Share of S replaced by Cl and the lattice parameter c of ZrPtS4 (P3m1)

We seek the share of S replaced by Cl for which the calculated lattice parameter c of ZrPtS4 (P3m1) equals 11.257 Å within 0.010 Å. All runs use PBE+D3(BJ) in VASP 6.6.1. The setting can take only the values 0, 2.78, 6.25 and 25 %, and each run uses one of these.

Starting at 0 %, the calculation gives 10.958 Å.

An extreme setting was used first, and the value it produced is below the target. Because no setting lies further out, the search proceeds inward to 6.25 %, which gives 11.031 Å.

The last two results, joined by a straight line, meet the target at about 25.6 %. At 25 %, the available setting closest to this, the result is 11.251 Å.

This meets the target of 11.257 Å within the tolerance. The search is complete.